## Finding the strain along [001] under uniaxial stress that gives NaLiTaNbO6 (C2) a desired volume per atom

We want to find the strain along [001] under uniaxial stress at which NaLiTaNbO6 (C2) has a volume per atom of 13.20 Å³, to within 0.01 Å³, using PBE calculations in VASP 6.6.1. Calculations are available only at the following settings: -1.5, -1, -0.5 and 0 %.

A first calculation at 0 % yields 13.37 Å³.
With the result too high, we can rely on a simple physical fact: stretching a crystal usually gives it more volume. The setting that this suggests next is -0.5 %, and it gives 13.32 Å³.
From a linear estimate based on the last two runs, the target should be reached near -1.70 %. The closest setting we can use is -1.5 %, and it yields 13.20 Å³.
Since this agrees with 13.20 Å³ within the tolerance, the search is complete after three runs.